The number of layers at which B2O3 (R-3c) reaches a chosen band gap

The task was to determine the number of layers that brings the band gap of B2O3 (R-3c) to 4.549 eV within 0.030 eV. I used LDA in Quantum ESPRESSO for this. The calculations used crystal structures that had previously been relaxed with r2SCAN+rVV10. As it stands, we can compute results at 1, 2, 3 and 4 layers and at no other settings.

A first run at 2 layers gave a value of 4.732 eV. This value is too high. As one run does not show which way to go, I tried 4 layers next, which gave 4.481 eV.

As the runs at 2 layers and 4 layers lie on either side of the target, the next run was at 3 layers, between them, giving 4.548 eV. With this result the target is met within the tolerance, after three runs.